**Finding the strain along [100] under uniaxial stress that gives Ba2SrTi3O9 (Cmmm) a chosen transverse strain**

For Ba2SrTi3O9 (Cmmm), a transverse strain of 0.19 % is targeted, with a tolerance of 0.04 %. The strain along [100] under uniaxial stress is varied, and each setting is calculated with rigid-ion Morse in LAMMPS 22 Jul 2025. Runs could be carried out at -1.6, -0.8, +0.8 and +1.6 % and at no other setting.

The first run, at −1.6 %, gives 0.43 %. The value obtained so far was too high. It is known that a crystal that is stretched in one direction usually shrinks across it. The next run therefore used +0.8 %, on the side this points to. It gave −0.20 %. A linear estimate from the last two results points to about −0.69 %. The run at −0.8 %, the closest available setting, gives 0.21 %. This result lies within the tolerance, so the search ends here.

The runs described above are summarised below in chronological order.

| strain (%) | transverse strain (%) |
|---|---|
| −1.6 | 0.43 |
| 0.8 | −0.20 |
| −0.8 | 0.21 |